# Searching crystals of three elements for a target shear modulus

In this exercise, the shear modulus of 12 crystals of three elements is calculated one candidate at a time, using r2SCAN+D3(BJ) in GPAW 26.7.0, until one comes within 2 GPa of 29 GPa. Earlier calculations give the volume per atom of each candidate, as listed in the table below.

```
candidate          volume per atom (Å³)
LiMg2Ag (Heusler)                 17.82
AlBAs2 (R3m)                      18.09
GeBiTe3 (P-31m)                   33.92
HfSeS (P-3m1)                     23.62
GaAlP2 (P-4m2)                    20.32
Ga4Te3Se (Pm)                     28.88
Na4H3F (Pm-3m)                    12.89
Al3As2P (P3m1)                    21.85
HgCdTe2 (P3m1)                    34.69
Zn4TeSe3 (Amm2)                   23.55
Mg3ICl5 (P31m)                    24.77
AlBP2 (R3m)                       15.87
```

For crystals of three elements, previous calculations suggest that as the volume per atom rises, the shear modulus tends to fall. We choose the next candidate on that basis. For HfSeS, the first candidate, the calculated shear modulus is 26 GPa. The value lies below the target, and the next choice is therefore Zn4TeSe3, with a smaller volume per atom of 23.55 Å³. Its result is 29 GPa. This is the crystal we were looking for, so the search stops here.